# Finding the biaxial strain in the (010) plane at which Zn2PdRu (Pmm2) attains a chosen volume per atom

I sought the biaxial strain in the (010) plane at which the volume per atom of Zn2PdRu (Pmm2) reaches 13.291 Å³ within 0.010 Å³, using LDA calculations in VASP. Calculations can be carried out only at the following settings: -0.5, 0, +0.5 and +1 %.

The initial calculation at +0.5 % resulted in 13.435 Å³.

It is known that stretching a crystal usually gives it more volume. As my value so far was too high, I moved to -0.5 %, where the calculation gave 13.290 Å³.

This lies within the tolerance around the target of 13.291 Å³, so I ended the search after two runs.